This section describes a search for the biaxial strain in its plane that brings the maximum zone-centre phonon frequency without LO shift of VS2 (single layer) to 465.8 cm⁻¹, within a tolerance of 0.1 cm⁻¹. All runs used SevenNet-l3i5+D3(BJ) in SevenNet. The setting can take only the values 0, +1, +2 and +3 %, and no other values were available for the calculations.

At 0 %, the first calculation yields 466.1 cm⁻¹. Because the first run was made at an extreme setting and its value came out too high, the search can move in one direction only. With +1 %, the result is 465.8 cm⁻¹. With this, the target of 465.8 cm⁻¹ is met within the tolerance, and the search is finished after two runs.